Sought is the crystal among 10 crystals of space group I4/mcm that contain fluorine with a minimum direct gap of 4.09 eV, within 0.20 eV. The minimum direct gap is calculated one candidate at a time with PBEsol in VASP. The table below lists the mean nearest-neighbour distance of every candidate, as obtained in earlier calculations.

```
candidate  mean nearest-neighbour distance (Å)
K3SeO4F                                   2.13
NaHF2                                     1.47
Tl3SeO4F                                  2.16
AlTlF4                                    1.99
LiHF2                                     1.41
KBrF4                                     2.05
Na3SeO4F                                  2.00
KAuF4                                     2.06
KAgF4                                     2.05
CsHF2                                     1.63
```

In choosing among the candidates, use is made of the observation that, for crystals of space group I4/mcm that contain fluorine, a larger mean nearest-neighbour distance mostly goes with a smaller minimum direct gap.

For KBrF4, the first candidate, the minimum direct gap comes out as 3.25 eV. This is too low, so a crystal with a smaller mean nearest-neighbour distance is taken next: AlTlF4, with 1.99 Å. It gives 4.12 eV. The crystal sought is thus identified after two runs.